Question: which of 8 crystals of space group Cmmm reaches a band gap of 1.130 eV, within 0.080 eV? Candidates are taken one by one and calculated with BLYP in Quantum ESPRESSO 7.5.

Earlier calculations give the following values of mean nearest-neighbour distance for the candidates.

```
candidate  mean nearest-neighbour distance (Å)
TiTa3C4                                   2.24
Ta3NbC4                                   2.26
HfSiO4                                    1.88
SnSiO4                                    1.87
ZrSiO4                                    1.88
Ta3AlC4                                   2.23
SiGeO4                                    1.84
TiGeO4                                    1.94
```

Among crystals of space group Cmmm, a larger mean nearest-neighbour distance has mostly gone with a smaller band gap in earlier results. The search uses this to pick candidates. We start with Ta3NbC4. Its band gap comes out as 0.000 eV. The result is too low. We move to a crystal with a smaller mean nearest-neighbour distance, TiGeO4 (1.94 Å), which gives 1.171 eV. Since this lies within the tolerance, the search ends with this crystal.